### Selection by band gap among crystals of space group Cmmm

Calculations with revPBE in GPAW 26.7.0 are used to identify, among 13 crystals of space group Cmmm, a crystal with a band gap of 0.98 eV, within 0.10 eV. Candidates are taken one at a time.

Values of mean nearest-neighbour distance from earlier calculations are available for all candidates and are given below.

```
candidate  mean nearest-neighbour distance (Å)
Al3InN4                                 2.0943
Sc2AlInN4                               2.1934
ZrSiO4                                  1.8808
HfSiO4                                  1.8788
TiSnO4                                  2.0117
NbSi                                    2.6082
TiSi                                    2.6484
GeSn3O8                                 2.0049
SiSn3O8                                 1.9393
Hf3SiO8                                 1.9522
GeSnO4                                  1.9628
TiSiO4                                  1.8546
VW                                      2.6692
```

For crystals of space group Cmmm, a larger mean nearest-neighbour distance has in earlier results usually been accompanied by a smaller band gap. The next candidate was selected accordingly. Al3InN4 is calculated first and gives 2.88 eV. To lower the result, a candidate with a larger mean nearest-neighbour distance is selected: VW (2.6692 Å), giving 0.00 eV. Since the result is too low, Sc2AlInN4 is chosen next for its smaller mean nearest-neighbour distance of 2.1934 Å. Its calculated value is 1.01 eV. As the result lies within the tolerance, the search ended with this crystal.